Search among crystals that contain molybdenum for a given density

Which of 11 crystals that contain molybdenum has a density of 6.082 g/cm³ within 0.200 g/cm³? Density is calculated one candidate at a time with PET-OMAD-S in UPET 0.3.1.

Candidates and their known mean atomic mass:

| candidate | structure | mean atomic mass (u) |
|---|---|---|
| ReMo | CsCl type | 141.1 |
| Zr2Mo3Sn2C3 | P3m1 | 74.4 |
| WMoSi4 | P2 | 65.4 |
| V2MoB6 | R-3m | 29.2 |
| CaMoO4 | I4_1/a | 33.3 |
| MoO3 | Cmcm | 36.0 |
| Mo6SbS8 | R-3 | 63.6 |
| NbMo3N4 | P-3m1 | 54.6 |
| HfMoAs2 | Imm2 | 106.1 |
| MoGeO4 | I-4m2 | 38.8 |
| VMo2B6 | R-3m | 34.2 |

For crystals that contain molybdenum, earlier results link a higher mean atomic mass mostly to a higher density. The choice of candidates follows this.

Starting with HfMoAs2: density 10.143 g/cm³.

The value is above the target, so the next candidate has a lower mean atomic mass. This is Mo6SbS8 (63.6 u), which gives 5.975 g/cm³.

Close enough to 6.082 g/cm³, so this is the crystal sought.